# Searching crystals of two elements for a chosen volume per atom

We looked among 11 crystals of two elements for one whose volume per atom came to 19.430 Å³, within 0.700 Å³, calculating one candidate after another with PBE+D3(BJ) in the unnamed code. The table gives the mean atomic mass of each candidate, known in advance.

| candidate | mean atomic mass (u) |
|---|---|
| CdS5 (Pmn2_1) | 45.5 |
| TaSe2 (R3m) | 113.0 |
| MoSe2 (R3m) | 84.6 |
| CdSe (wurtzite) | 95.7 |
| PdRu3 (Cu3Au type) | 102.4 |
| PtPb2 (P-3m1) | 203.2 |
| HfSe2 (P4_2/nmc) | 112.1 |
| Nb2O5 (P2_1/m) | 38.0 |
| BiBr (C2/m) | 144.4 |
| MoN (WC type) | 55.0 |
| MoN (P6_3/mmc) | 55.0 |

For crystals of two elements, earlier results suggested that a higher mean atomic mass usually meant a larger volume per atom, so the search followed that lead.

PtPb2 was calculated first. Its volume per atom came to 25.804 Å³.

Too high, and the search moved to a lower mean atomic mass, choosing BiBr (144.4 u), which gave 34.417 Å³.

Contrary to the rule of thumb, BiBr took the value further from the target. The mean atomic mass alone did not decide the outcome, and the search continued. Since the value was above the target, MoN (WC type) was tried next, with a lower mean atomic mass of 55.0 u. The result was 9.960 Å³.

Fitting a straight line to the two latest results gave a mean atomic mass of about 89.6 u. The nearest remaining candidate, MoSe2 with 84.6 u, yielded 19.693 Å³.

That was close enough to 19.430 Å³, so this crystal was the one the search had been looking for. It took four runs.